## Which of the crystals of space group C2/m has the band gap I want?

Among 8 crystals of space group C2/m I want to find one with a band gap of 1.0 eV, within 0.1 eV. The band gap is computed with PBEsol+D3(BJ) in GPAW for one candidate after another. Before these calculations, the structures had been relaxed with another method, namely PBEsol. I already know the mean atomic mass of all candidates. Here it is:

| candidate | mean atomic mass (u) |
|---|---|
| Bi2Sb2Te3Se3 | 128.12 |
| InAs | 94.87 |
| KHgS | 90.58 |
| Li4BrCl3 | 26.75 |
| KHgSe | 106.22 |
| Cd2Au3 | 163.15 |
| KHgTe | 122.43 |
| CuAu3Sn4 | 141.16 |

For crystals of space group C2/m, I know from earlier results that the band gap mostly falls as the mean atomic mass rises. Where I need a smaller band gap, I pick a candidate whose mean atomic mass is higher. I start with KHgTe, whose band gap comes out at 0.5 eV. That is too low, so I turn to a crystal with a lower mean atomic mass: InAs, at 94.87 u. It gives 0.0 eV. Contrary to what the rule of thumb suggests, InAs is further from the target than before. The mean atomic mass alone does not settle the matter, so I go on. Since the value lies below the target, I choose a crystal with a lower mean atomic mass. This is KHgS (90.58 u), which gives 1.0 eV. This is near enough to 1.0 eV, and I take this crystal as the one sought.